The aim here is a mean nearest-neighbour distance of 2.474 Å for ZrTiSn2S8 (single layer), accurate to 0.002 Å, and the setting to vary is the biaxial strain in its plane. All runs use LDA in CP2K 2026.2. It is worth stating the constraint explicitly: the only settings available for runs are -3, -1.5, 0, +1.5 and +3 %.

We begin at 0 % and obtain 2.466 Å. The value so far is too low. Since stretching a crystal usually moves its atoms apart, the next setting should lie on the side this indicates, and so we take +1.5 %, which gives 2.475 Å.

That meets the tolerance, and we can stop after two runs. For exactly 2.474 Å, interpolation between the runs gives a setting of about +1.33 %.